# Searching crystals of space group Cm for a wanted density

The question is which of 10 crystals of space group Cm has a density of 8.515 g/cm³, within 0.100 g/cm³. The density is calculated with rev-vdW-DF2 in CP2K 2026.2, one candidate at a time. The table gives the known mean atomic mass of each candidate.

| candidate | mean atomic mass (u) |
|---|---|
| Nb3SeS5 | 58 |
| NbW2Si5Ge | 75 |
| NbWTe4 | 131 |
| Ni7PtSi8 | 52 |
| NbWSe4 | 99 |
| Zr2SeS3 | 60 |
| TaWS4 | 82 |
| NbVW2Si5 | 72 |
| NbWS4 | 67 |
| NbSnSe2S2 | 72 |

Earlier results for crystals of space group Cm point to a rule that holds for most of them: a higher mean atomic mass goes with a higher density. The candidates were picked on that basis.

1. The search begins with NbW2Si5Ge, whose density is 8.632 g/cm³.
2. That is too high, so the next candidate has a lower mean atomic mass: NbVW2Si5, at 72 u. It gives 8.481 g/cm³.

That meets the target of 8.515 g/cm³, and the search stops after two runs.